Using UPET 0.3.1 with PET-MAD-S 1.6, we locate the strain along [1-100] under uniaxial stress at which LiTiO2 (R-3m) reaches a uniaxial stress of 1.59 GPa to within 0.30 GPa. The available settings are limited to -1.6, -0.8, +0.8 and +1.6 %.

The first run, at -1.6 %, gives -3.63 GPa. We know that more stretching needs more tensile stress. As the present value is too low, the search continues with -0.8 % and obtains -1.75 GPa. From a straight line through the two most recent runs, the target lies at roughly +0.62 %. At +0.8 %, the closest available setting, we find 1.67 GPa. This satisfies the tolerance, and the search concludes.